We look for the number of layers that gives WSeS (P-3m1) a minimum direct gap of 1.733 eV, within 0.004 eV. Each run is an RPBE calculation in GPAW. A separate method, PBE+D3(BJ), was used earlier to relax the crystal structures. Runs were possible at a fixed set of settings only. These were 1, 2, 3 and 4 layers.

At 1 layer, the calculation gives 1.812 eV.

The search began at an extreme setting. The result came out too high. Only settings on one side can bring it down, so 3 layers is next. The new value is 1.735 eV.

The value is within the tolerance. No further runs are needed.